## Search over biaxial strain in the (001) plane for a chosen density of BaYSe2F (P4/mmm)

For BaYSe2F (P4/mmm) I look for the biaxial strain in the (001) plane that brings the density to 5.07 g/cm³, give or take 0.01 g/cm³, using rev-vdW-DF2 in CP2K. The settings available to me are -3, -2, -1 and 0 %, and no others.

I start at 0 %, which gives 4.90 g/cm³. The value so far is too low. Since stretching a crystal usually lowers its density, I moved to -2 %, which gives 5.07 g/cm³. The result matches the target of 5.07 g/cm³ closely enough, so I end the search.